The density of states near the Fermi level of crystals that contain ruthenium and the selection of a candidate

Calculations with PBEsol in Quantum ESPRESSO were made one candidate at a time to find which of 9 crystals that contain ruthenium had a density of states near the Fermi level of 0.521 states/eV per atom, with a tolerance of 0.030 states/eV per atom.

The table below lists the mean atomic mass of the candidates, which was known before the search began.

```
candidate    structure  mean atomic mass (u)
RhRu                C2                101.99
La2AlRuO6         I4/m                 50.19
NbAlRu6         P4/mmm                 90.79
Ru2MoSi6        I4/mmm                 51.84
Co2RhRu2           R3m                 84.58
RuAs          wurtzite                 88.00
NbAlCuRu          Pmmm                 71.13
Ba2ScRuO6        Fm-3m                 51.67
Co3RuSi2Ge2         Cm                 59.91
```

Among crystals that contain ruthenium, a higher mean atomic mass had mostly gone with a higher density of states near the Fermi level in earlier results. The choice of candidates followed this trend.

1. The first crystal calculated was La2AlRuO6. Its density of states near the Fermi level came out at 0.432 states/eV per atom.
2. Too low a value led to Ru2MoSi6, whose mean atomic mass of 51.84 u was higher. The calculation gave 0.518 states/eV per atom.

With this, the crystal in question had been found, and the search concluded.